Out of 11 crystals of space group Pm-3m, which one has a transverse speed of sound of 3.863 km/s within 0.090 km/s? Candidates are calculated one at a time with PET-OMAD-S in UPET to answer this. The table below gives the mean atomic mass of each candidate, which is already available.

| candidate | mean atomic mass (u) |
|---|---|
| Sr3PbS4 | 74.79 |
| Pb4Te3S | 155.46 |
| K8Te3Se | 64.55 |
| Li8SeS3 | 19.22 |
| BaCa3S4 | 48.23 |
| RbAg3Cl4 | 68.86 |
| Cs3KF4 | 64.23 |
| Li8TeS3 | 23.28 |
| La4P3S | 85.08 |
| NbO | 54.45 |
| Sc4Sb3P | 72.01 |

Among crystals of space group Pm-3m, earlier results indicate that a higher mean atomic mass usually goes with a lower transverse speed of sound. That trend is used to guide the search. Starting with BaCa3S4, the calculation gives 3.280 km/s. As the result lies below the target, the search continues with Li8TeS3, where the mean atomic mass is lower at 23.28 u, and obtains 3.353 km/s. The value falls short, so the next choice is Li8SeS3, whose mean atomic mass of 19.22 u is lower. Its result is 3.814 km/s. This is the one we were after, which ends the search after three runs.